# Locating the biaxial strain in the (110) plane at which Sr2ZrTiO6 (I4/m) attains a target volume per atom

For Sr2ZrTiO6 (I4/m), we seek the biaxial strain in the (110) plane that yields a volume per atom of 12.82 Å³ to within 0.05 Å³, by means of PET-OMat-S calculations in UPET 0.3.1. The search is restricted to the discrete settings -3, -1.5, 0, +1.5 and +3 %.

An initial run at 0 % yields 13.20 Å³. The present value is too high. Because stretching a crystal usually gives it more volume, the appropriate next setting is -1.5 %, and this yields 12.93 Å³. The last step went the right way but stopped short of the target, so -3 % is tried next, returning 12.68 Å³. The target of 12.82 Å³ is bracketed by the neighbouring settings -3 % and -1.5 %, but both results lie outside the tolerance. The best available setting is -1.5 %, which gives 12.93 Å³, and a straight-line interpolation puts the target at approximately -2.2 %.

All calculations are summarised in the following table, in chronological order.

<table>
<tr><th>strain (%)</th><th>volume per atom (Å³)</th></tr>
<tr><td>0</td><td>13.20</td></tr>
<tr><td>-1.5</td><td>12.93</td></tr>
<tr><td>-3</td><td>12.68</td></tr>
</table>